## Uniaxial stress of Pt2SiGe (Pmc2_1) as a function of strain along [100] under uniaxial stress

The question is what strain along [100] under uniaxial stress brings the uniaxial stress of Pt2SiGe (Pmc2_1) to 1.6 GPa, give or take 0.2 GPa. It is settled by PET-MAD-S 1.6 calculations in UPET 0.3.1. No setting other than -1.6, -0.8, +0.8 and +1.6 % can be run.

The first run, at -1.6 %, gives -1.5 GPa.

So far the result is too low. It is known that more stretching needs more tensile stress. The search therefore moves to -0.8 %, which gives -0.8 GPa.

Drawing a straight line through the last two results puts the target near +1.94 %. At +1.6 %, the nearest available, the value is 1.5 GPa.

That meets the target of 1.6 GPa within the tolerance, so no further runs are needed.